### Finding the share of Si replaced by Ge that gives SiO2 (P6_322) a chosen band gap

At what share of Si replaced by Ge is the band gap of SiO2 (P6_322) equal to 3.5 eV, within 0.1 eV? PBE calculations in VASP give the answer. The search is limited to 0, 25, 50, 75 and 100 %, as runs at other settings are not possible.

At 100 % the result is 3.1 eV. Starting at the extreme setting left a value that is too low. Every remaining setting lies on one side. The next run uses 50 % and gives 4.2 eV.

A straight line through the two latest runs points to about 82 %. The run at 75 %, closest to it, gives 3.5 eV. That result is close enough to 3.5 eV. The search stops after three runs.